## Finding a set density among crystals of space group Pm

Task: among 10 crystals of space group Pm, find one with a density of 12.729 g/cm³, within 0.400 g/cm³. Method: PBE. Program: Quantum ESPRESSO 7.5. One candidate per run.

The candidates, with their known mean atomic mass:

```
candidate,mean atomic mass (u)
K2PH4N,16
Pt2Ru2Si3Ge,94
CoNiRu2Si4,54
Ga4TeSeS2,69
Pt4SiGe3,128
SiGe5P8,46
CoNi3Si3Ge,49
Pt2Ir2Si3Ge,116
Ga2In2Sb2AsP,90
Ni3PdSi3Ge,55
```

Earlier data on crystals of space group Pm: mean atomic mass and density mostly rise together. So a higher mean atomic mass points to a higher density. This guides the selection.

1. Run 1 is for Ga2In2Sb2AsP. It gives 5.152 g/cm³.
2. Too low. So the next candidate has a higher mean atomic mass. This is Pt4SiGe3, at 128 u. Result: 12.954 g/cm³.

The run for Pt4SiGe3 gives 12.954 g/cm³. The target is met. Total: two runs.